# Finding the share of Sb replaced by Bi that gives Ca4Sb2O (I4/mmm) a set lattice parameter a

We sought the share of Sb replaced by Bi at which the lattice parameter a of Ca4Sb2O (I4/mmm) reached 4.7445 Å to within 0.0030 Å, using PBE calculations in VASP. Runs were possible only at 0, 25, 50, 75 and 100 %.

Starting at 100 %, we obtained 4.7648 Å. With the first run at one end of the range and its value too high, the remaining settings all lay on one side. We ran 50 % next and obtained 4.7353 Å. From a straight line through the last two points, the target lay at about 66 %. The run at 75 %, the nearest setting, gave 4.7455 Å. The value was within the tolerance, which ended the search.

All runs are collected in the following table in the order they were carried out.

<table>
<tr><th>share replaced (%)</th><th>a (Å)</th></tr>
<tr><td>100</td><td>4.7648</td></tr>
<tr><td>50</td><td>4.7353</td></tr>
<tr><td>75</td><td>4.7455</td></tr>
</table>